The question was at which share of Si replaced by Sn the density of Si (P6_3/mmc) reached 5.2 g/cm³, within 0.2 g/cm³. I answered it with calculations using PET-MAD-S 1.6 in UPET 0.3.1. Runs were possible at 0, 12.5, 50, 75 and 100 % and at no other settings.

At 50 %, the first result was 4.4 g/cm³.

The value was below the target, but a single run gave no direction, so I tried 12.5 % as well. That gave 3.0 g/cm³.

A straight line through the last two runs reached the target at about 71 %. The nearest available setting was 75 %, which gave 5.1 g/cm³.

Since that was close enough to 5.2 g/cm³, no further runs were needed.